Candidates from 11 crystals that contain selenium are calculated one by one with HSE06 in VASP 6.6.1 until one has a band gap of 0.97 eV within 0.04 eV. The structures had been relaxed with PBE+D3(BJ) before these calculations.

Known values of mean atomic mass for the candidates are given below.

| candidate | mean atomic mass (u) |
|---|---|
| W2Sn2Se5S3 (Pm) | 91 |
| In4Te2SeS (Cm) | 103 |
| BiSb3Te2Se4 (Pm) | 115 |
| HfSiSe (P4/nmm) | 95 |
| ZrSn2Te3Se3 (P3m1) | 105 |
| InSe (NiAs type) | 97 |
| GeSe2 (P4_2/nmc) | 77 |
| Cu2WSe2S2 (Cmm2) | 76 |
| SiSn4Se10 (P-3m1) | 86 |
| Sb4Te3Se3 (Pm) | 111 |
| In3SbSe4S2 (Cm) | 85 |

Among crystals that contain selenium, a higher mean atomic mass has mostly gone with a smaller band gap in earlier results. The choice is guided by this.

1. For the first candidate, Sb4Te3Se3, the band gap is 0.37 eV.
2. This is too low, so a crystal with a lower mean atomic mass follows: InSe (97 u), which gives 0.00 eV.
3. The result for InSe moved away from the target, against the rule of thumb, so the mean atomic mass is not all that counts. The search continues. Being too low, the result calls for a lower mean atomic mass. Cu2WSe2S2, with 76 u, gives 1.67 eV.
4. The straight line through the last two results reaches the target near a mean atomic mass of 85 u. The nearest candidate left is In3SbSe4S2 (85 u), with 0.95 eV.

This is the crystal sought, and the search ends.